### Search over pressure for a target volume per atom of TiCoNiSi6 (P3m1)

Calculations with PBE in VASP 6.6.1 are used to find the pressure at which the volume per atom of TiCoNiSi6 (P3m1) comes to 13.779 Å³, within 0.030 Å³. Calculations can be carried out only at the following settings: 0, 2.5, 5 and 7.5 GPa.

A first run was made at 0 GPa, giving 14.234 Å³. It is known that pressure lowers the volume per atom. As the current value is too high, 2.5 GPa is chosen for the next run, and a value of 13.996 Å³ is obtained. According to a straight line through the last two points, the target lies at about 4.8 GPa. A run at the nearest setting, 5 GPa, yielded 13.778 Å³. The tolerance is met, so the search is ended here.